# Finding the pressure that gives PbClF (P4/nmm) a chosen density

I tried to determine the pressure at which PbClF (P4/nmm) reaches a density of 7.233 g/cm³, allowing a deviation of 0.020 g/cm³. All runs were done with r2SCAN in VASP 6.6.1. My calculations are limited to the settings 0, 1, 2 and 4 GPa.

At 4 GPa, where I began, the value came out as 7.548 g/cm³. The value so far was too high. Since pressure raises the density, I moved to 1 GPa, which gave 7.228 g/cm³. Since this lies within the tolerance, I took it as the final result and stopped.